Exercise: at which pressure does the lattice parameter a of InBN2 (R3m) reach 3.0598 Å, within 0.0030 Å? We answer this with calculations using r2SCAN in VASP. The allowed settings are 0, 2, 4 and 8 GPa. We cannot run a calculation at any other setting.

At 0 GPa, the first calculation gives 3.0769 Å.

We have a value that is too high. It is known that pressure usually shortens the lattice parameters. This points to 2 GPa as the next setting. That run gives 3.0617 Å. That is within the tolerance, and no further run is needed.